## Finding the pressure that gives Lu6CdAu (Pm-3) a chosen volume per atom

At what pressure is the volume per atom of Lu6CdAu (Pm-3) equal to 25.13 Å³, within 0.10 Å³? PET-OMat-S calculations in UPET 0.3.1 give the answer. The available settings are 0, 2, 4 and 6 GPa, and no others can be run.

At 6 GPa the result is 23.61 Å³. The current value is too low. It is known that pressure lowers the volume per atom. This points to 2 GPa, and the run there gives 25.12 Å³. This meets the target of 25.13 Å³ within the tolerance, and the search ends after two runs.